# Determination of the thickness of a film with (110) faces that yields a target mean nearest-neighbour distance in HfSiO4 (I4_1/amd)

At which thickness of a film with (110) faces does the mean nearest-neighbour distance of HfSiO4 (I4_1/amd) come to 1.7270 Å, within 0.0004 Å? This is determined from PBE calculations carried out in the unnamed plane-wave code. Within the present scheme, calculations are possible exclusively at 4.7, 7, 9.4 and 11.7 Å.

A first calculation at 7 Å gives 1.7311 Å.

The value exceeds the target. Since one run does not indicate the direction of change, a second calculation is made at 9.4 Å. It gives 1.7270 Å.

This value meets the target of 1.7270 Å within the tolerance, and no further run is needed.